To find the pressure at which the mean nearest-neighbour distance of Nb2VSi5Ge (I4mm) comes to 2.5788 Å (within 0.0020 Å), I ran LDA calculations in VASP. Settings other than 0, 3, 6 and 9 GPa could not be run, so only those values are covered.

Starting at 0 GPa, the result is 2.6096 Å. The value so far is too high. Since pressure usually brings the atoms closer together, the next setting to try is 3 GPa, which gave 2.5962 Å. Drawing a straight line through the last two points puts the target near 6.9 GPa. At 6 GPa, the closest setting available, the result is 2.5838 Å. Right direction, not far enough. Going further to 9 GPa gives 2.5722 Å. Neither 6 GPa nor 9 GPa gets within tolerance, although 2.5788 Å lies between their results and no setting sits between them. Best of the two is 6 GPa with 2.5838 Å. Linear interpolation suggests the target corresponds to about 7.3 GPa.

All runs in one place, in the order they were done:

<table>
<tr><th>pressure (GPa)</th><th>mean nearest-neighbour distance (Å)</th></tr>
<tr><td>0</td><td>2.6096</td></tr>
<tr><td>3</td><td>2.5962</td></tr>
<tr><td>6</td><td>2.5838</td></tr>
<tr><td>9</td><td>2.5722</td></tr>
</table>